This search goes through 9 crystals that contain molybdenum, calculating one density at a time with PBE in CP2K 2026.2, until one comes within 0.2 g/cm³ of 9.5 g/cm³. The table below lists the mean atomic mass of each candidate, which is already known.

```
candidate,mean atomic mass (u)
IrMoO6 (P4/mmm),48
MoN (P6_3mc),55
NbAl6Mo (P-6m2),44
NbMoSi2Ge2 (Pm),65
MoSiC2 (R3m),37
TaW2Mo (P4/mmm),161
NbMo4 (R-3m),95
ReMoSbS2 (Pm),94
CsYWMoO8 (P3m1),52
```

We can narrow the search with a trend seen in earlier results for crystals that contain molybdenum: those with a higher mean atomic mass mostly also have a higher density. First, we calculate NbMoSi2Ge2. The result is 6.8 g/cm³. Since the result is below the target, we look for a higher mean atomic mass. ReMoSbS2, at 94 u, gives 8.0 g/cm³. Too low. The next choice is NbMo4, with a higher mean atomic mass of 95 u, and it yields 9.4 g/cm³. Since this is close enough to 9.5 g/cm³, we have found the crystal and stop here after three runs.